### On the thickness of a film with (001) faces at which ZrNi (Cmcm) attains a set density of states near the Fermi level

Sought: the thickness of a film with (001) faces at which the density of states near the Fermi level of ZrNi (Cmcm) reaches 0.887 states/eV per atom, within 0.007 states/eV per atom. This is answered by calculations with PBE in VASP 6.6.1. No settings other than 6.1, 8.1, 10.2 and 12.2 Å are available for runs.

At 6.1 Å, the first result is 1.113 states/eV per atom.

The result from the first run, made at one end of the settings, is too high. The search is thus confined to one side, and 8.1 Å follows. The value obtained is 0.970 states/eV per atom.

The last step went the right way, but not far enough. Further on, 10.2 Å gives 0.901 states/eV per atom.

Progress was made in the right direction, but more is needed. A run at 12.2 Å gives 0.884 states/eV per atom.

This is close enough to the target. The search was completed in four runs.